We require a crystal, from 16 crystals that contain sulfur, whose minimum direct gap is 1.076 eV (tolerance 0.070 eV). Each candidate is calculated in turn with GPAW 26.7.0 with local orbitals at the PBEsol level. All structures were first relaxed at the r2SCAN level.

The mean atomic mass of each candidate is already known and is listed below.

\begin{tabular}{lr}
\hline
candidate & mean atomic mass (u) \\
\hline
BaMoS4 (I4\_1/a) & 60.3 \\
ZnBeHgS3 (P3m1) & 61.9 \\
AlAsS4 (I-4) & 38.4 \\
CdPbS2 (P3m1) & 95.9 \\
ZnS (P6\_3mc) & 48.7 \\
Zn2Cd2Te2SeS (Pmm2) & 90.2 \\
CdS (wurtzite) & 72.2 \\
CdS (P6\_3mc) & 72.2 \\
Zn2BeS3 (P3m1) & 39.3 \\
HgPbS2 (P3m1) & 118.0 \\
ZrHfS4 (I-4m2) & 66.3 \\
GaAsS4 (I-4) & 45.5 \\
Pb3Se2S (P-3m1) & 135.3 \\
ZnCu2SiS4 (I-4) & 43.6 \\
ZnGa2S4 (I-42m) & 47.6 \\
Zr2Hf2SeS7 (Cm) & 70.2 \\
\hline
\end{tabular}

Earlier results for crystals that contain sulfur show that those with a higher mean atomic mass mostly have a smaller minimum direct gap. This guides the choice of candidates.

First candidate: ZnCu2SiS4, giving a minimum direct gap of 1.520 eV.

Being too high, this points towards a higher mean atomic mass. The candidate BaMoS4, with a mean atomic mass of 60.3 u, gives 1.051 eV.

That identifies the crystal sought. The search is complete after two runs.